### The biaxial strain in the (001) plane required for a target density in RuAs2 (Pnnm)

At which biaxial strain in the (001) plane does RuAs2 (Pnnm) attain a density of 7.84 g/cm³, to within 0.02 g/cm³? This was determined from PBE calculations performed with VASP 6.6.1. Calculations are available only at the following settings: 0, +1, +2 and +3 %.

The first run, at 0 %, gives 8.09 g/cm³. It is known that stretching a crystal usually lowers its density. As the value so far was too high, the search moved to +2 %, where the result was 7.85 g/cm³. The tolerance is thus satisfied, and the search terminates after two runs.